Searching crystals of space group Imma that contain tellurium for a target density

Which of 11 crystals of space group Imma that contain tellurium has a density of 6.1 g/cm³, to within 0.1 g/cm³? We calculate the density one candidate at a time with r2SCAN in VASP.

Each candidate's mean atomic mass is available in advance, as listed below.

| candidate | mean atomic mass (u) |
|---|---|
| NbInTe4 | 119.69 |
| HfSnTe4 | 134.60 |
| HfSnTe2S2 | 102.75 |
| LiTaTeO6 | 45.72 |
| WSnTe4 | 135.49 |
| Cd3SnTe4 | 120.79 |
| LiPTeO6 | 29.06 |
| GeSnTe2 | 111.63 |
| MgHgTe2 | 120.02 |
| LiBiTeO6 | 48.83 |
| MgSn2PbTe4 | 122.42 |

Earlier work on crystals of space group Imma that contain tellurium shows that their densities mostly grow with their mean atomic masses, so the mean atomic mass of a candidate is a fair guide to its density. First we calculate GeSnTe2 and obtain 6.3 g/cm³. The result is above the target. Next is HfSnTe2S2, with a lower mean atomic mass of 102.75 u, which gives 6.1 g/cm³. This is the crystal we were after, which ends the search after two runs.